The question here concerns Si5SnC6 (P3m1): for what biaxial strain in the (0001) plane is its density equal to 3.837 g/cm³, within 0.020 g/cm³? I address it with PBE, as implemented in GPAW. The available data are limited to the settings -2.4, -1.2, 0, +1.2 and +2.4 %.

I started the search at 0 %, where the value comes out as 3.998 g/cm³. The search has so far produced a value that is too high. As stretching a crystal usually lowers its density, the setting to try next is +1.2 %. Its result is 3.915 g/cm³. The straight line through the previous two results meets the target near +2.3 %. I chose +2.4 % as the closest setting and obtained 3.834 g/cm³. I thus arrive at +2.4 %, where the value of 3.834 g/cm³ satisfies the target of 3.837 g/cm³.

The following table gathers the runs described above in the order in which they were made.

```
strain (%),density (g/cm³)
0,3.998
1.2,3.915
2.4,3.834
```